**Among sheets that contain indium, one crystal with the wanted band gap**

The aim is to find, among 12 sheets that contain indium, one with a band gap of 1.16 eV within 0.07 eV. Candidates are calculated one at a time with LDA in SIESTA 5.4.2.

The mean nearest-neighbour distance of every candidate is known from previous calculations and is tabulated as follows.

```
candidate,form,mean nearest-neighbour distance (Å)
GaIn3SeS3,single layer,2.46
GaIn5Te2Se4,single layer,2.64
In2S3,single layer,2.56
InBiSe3,single layer,2.78
Ga2InSb3Te9,single layer,2.89
InSb3Te6,single layer,2.97
Ga2In2SeS3,single layer,2.39
InTe,"parallel, Te over a hollow",2.78
ScInSe3,single layer,2.64
GaIn2Se2S,single layer,2.49
In2BrClO2,2 layers,2.29
GaInTe2,single layer,2.66
```

Previous calculations on sheets that contain indium show a tendency for the band gap to be smaller when the mean nearest-neighbour distance is larger, and this informs the selection. The first candidate is GaIn2Se2S, whose band gap comes out as 1.87 eV. As the value is above the target, GaInTe2 is tried next, having a larger mean nearest-neighbour distance (2.66 Å). It yields 1.45 eV. The result exceeds the target, so the search turns to a larger mean nearest-neighbour distance. With InBiSe3, whose mean nearest-neighbour distance is 2.78 Å, the value is 1.17 eV. This matches the target of 1.16 eV within the tolerance, so the search is complete.